Required strain along [001] under uniaxial stress for a given volume per atom of AlCuTe2 (I-42d)

For AlCuTe2 (I-42d) I looked for the strain along [001] under uniaxial stress that gives a volume per atom of 26.753 Å³, accepting a deviation of up to 0.008 Å³. The calculations were done with PBEsol in VASP 6.6.1. I can run the calculation at -2.25, -1.5, -0.75 and 0 % and at no other setting.

My first setting was 0 %, which gives 26.907 Å³. Status: the value is too high. From physics, stretching a crystal usually gives it more volume. I therefore ran -0.75 % next, which returned 26.856 Å³. A linear estimate from the last two points puts the target near -2.26 %. I ran the closest setting, -2.25 %, and got 26.756 Å³. This is close enough to the target of 26.753 Å³, and the search ends after three runs.